# Screening crystals that contain niobium for a crystal with a given maximum zone-centre phonon frequency without LO shift

Which of 13 crystals that contain niobium has a maximum zone-centre phonon frequency without LO shift of 420.5 cm⁻¹, within 20.0 cm⁻¹? We answer this by calculating candidates one by one with revPBE in SIESTA 5.4.2. The mean atomic mass of each candidate is already known and is listed below.

```
candidate  structure  mean atomic mass (u)
TaNb       CsCl type                   137
Na2LiNbO4      P-6m2                    26
TaNb2C3          R32                    67
NbV        CsCl type                    72
Ta2NbC3          P-6                    82
TaNbN2          Imm2                    75
KNbO3            R3m                    36
Ta2Nb      CdI2 type                   152
TaNbP2          Imm2                    84
Ta2NbP3          P-6                    91
NbRe2      CdI2 type                   155
NaNbO3           R3m                    33
Hf3NbO8        I-42m                    63
```

Earlier results for crystals that contain niobium show that those with a higher mean atomic mass mostly have a lower maximum zone-centre phonon frequency without LO shift. This guides the choice of the next candidate. For TaNbN2, the first candidate, the result is 575.2 cm⁻¹. The result is too high. Following the rule of thumb, we pick Ta2NbP3, which has a higher mean atomic mass of 91 u, and obtain 408.1 cm⁻¹. It matches the target of 420.5 cm⁻¹, and the search stops with this crystal.